For MgZnSnO4 (Imma), the pressure giving a volume per atom of 11.456 Å³ within 0.020 Å³ is sought through rigid-ion Morse calculations in LAMMPS. Runs are available at 0, 1.5, 3 and 6 GPa and at no intermediate values.

At 1.5 GPa, the initial calculation yields 11.342 Å³. Because pressure lowers the volume per atom, a result that is too low points to 0 GPa as the next setting. This run gives 11.457 Å³.

The result agrees with the target of 11.456 Å³ within the tolerance, and the search is complete. Exactly 11.456 Å³ corresponds, by interpolation, to roughly 0.01 GPa.